# Looking for the right electron affinity among films with (11-20) faces

There are 10 films with (11-20) faces to choose from, and the target is an electron affinity of 0.60 eV, within 0.07 eV. Each candidate gets its own PBEsol+D3(BJ) calculation in SIESTA.

The table below lists the band gap of each candidate, taken from earlier calculations.

```
candidate        crystal structure    film  band gap (eV)
CdZnS2(11-20)                 P3m1   5.9 Å           2.53
Zn3Cd2S5(11-20)                R3m   7.8 Å           2.45
ZnCdSe2(11-20)                 R3m   4.1 Å           2.36
KBiS2(11-20)                  R-3m   8.3 Å           1.95
Zn2AsBr(11-20)                 R3m   8.1 Å           1.36
In2S3(11-20)                  R-3c  13.1 Å           0.42
AlInP2(11-20)                  R3m   4.0 Å           1.90
RbLaF4(11-20)                 R-3m   4.2 Å           6.41
MgZnO2(11-20)                 P3m1   8.2 Å           2.24
Cd2HgS3(11-20)                P3m1   8.3 Å           1.52
```

Previous results offer a hint for films with (11-20) faces: where the band gap is larger, the electron affinity is mostly smaller.

To begin, KBiS2(11-20) is calculated. Its electron affinity is 2.46 eV. Too high, then. Next is CdZnS2(11-20), whose band gap of 2.53 eV is larger, and it yields 3.64 eV. The result for CdZnS2(11-20) moved away from the target, against the rule of thumb, so band gap is not all that counts. The search goes on. Since the value is above the target, RbLaF4(11-20) follows, its band gap of 6.41 eV being larger. It returns 0.62 eV. That matches the target of 0.60 eV, so this crystal is the one sought.